Find the pressure for which the minimum direct gap of BaCaTi2O6 (P4/mmm) equals 2.15 eV, within 0.01 eV. The calculations use PBEsol and run in SIESTA 5.4.2. All structures were first relaxed. This was done with r2SCAN. Only the following settings can be computed: 0, 4, 8 and 12 GPa.

First, a run at 0 GPa. This gives 2.02 eV.

Since the first run sits at the end of the range and gives a value that is too low, only one direction is open. We try 4 GPa. This gives 2.07 eV.

The last two runs define a straight line. On it, the target lies at roughly 10.4 GPa. The closest setting we can use is 12 GPa, which gives 2.15 eV.

That is within the tolerance, and no further run is needed.

All runs so far are collected in the following table, in order.

| pressure (GPa) | minimum direct gap (eV) |
|---|---|
| 0 | 2.02 |
| 4 | 2.07 |
| 12 | 2.15 |